We search 10 crystals that contain sodium for a minimum direct gap of 5.32 eV within 0.20 eV, calculating each candidate separately with HSE06@PBE in GPAW. A prior relaxation with PBEsol provides the crystal structures for these calculations.

The following table gives the known mean atomic mass for all candidates.

```
candidate    structure  mean atomic mass (u)
CsNaGeH6         F-43m                 26.06
NaNbS2        P6_3/mmc                 45.00
CsNa3Se6            Cm                 67.57
NaZnP           P4/nmm                 39.78
Na2IBrO6            Cm                 34.88
Na2Sb2TeSe3         Pm                 81.75
CsNaPb2Cl6      P4/mmm                 78.30
KNa2Sb         Heusler                 51.71
Na3Cl2F         I4/mmm                 26.48
NaLaZr2O6         Imm2                 44.03
```

This trend holds for crystals that contain sodium in earlier results: as the mean atomic mass gets higher, the minimum direct gap mostly gets smaller. It guides which candidate comes next.

We start with CsNa3Se6, whose minimum direct gap comes out as 1.56 eV.

Too low, so we choose Na3Cl2F, whose mean atomic mass is lower at 26.48 u. Its result is 6.36 eV.

A straight line through the last two results puts the target at a mean atomic mass of about 35.38 u. Among the remaining candidates, Na2IBrO6 comes nearest (34.88 u), and it gives 5.39 eV.

With this result inside the tolerance, the search is complete.